I wanted the biaxial strain in the (0001) plane at which CsRbCl2 (P-3m1) has a maximum zone-centre phonon frequency without LO shift of 134.11 cm⁻¹, to within 0.50 cm⁻¹. To find it, I ran PBEsol in VASP. The only settings available for runs are 0, +1, +2 and +3 %.

Starting at 0 %, I get 144.49 cm⁻¹. Since the starting setting was already an extreme one and the result was too high, I could only move in one direction. The next run, with +1 %, gives 141.27 cm⁻¹. Drawing a straight line through the last two results puts the target near +3.2 %. So next is +3 %, giving 134.05 cm⁻¹. That is close enough to 134.11 cm⁻¹, so I ended the search here.